The biaxial strain in its plane at which InSe (single layer) attains a mean nearest-neighbour distance of 2.686 Å, within 0.002 Å, is sought through calculations with PBE in GPAW. The computed data cover only the settings 0, +1, +2 and +3 %.

Run one, at 0 %, gives 2.675 Å.

The result is too low, and because stretching a crystal usually moves its atoms apart, the correction points toward +2 %. The run there gives 2.696 Å.

A linear estimate places the target at about +1.0 %. The run at the nearest setting, +1 %, yields 2.685 Å.

This meets the target within the tolerance and concludes the search.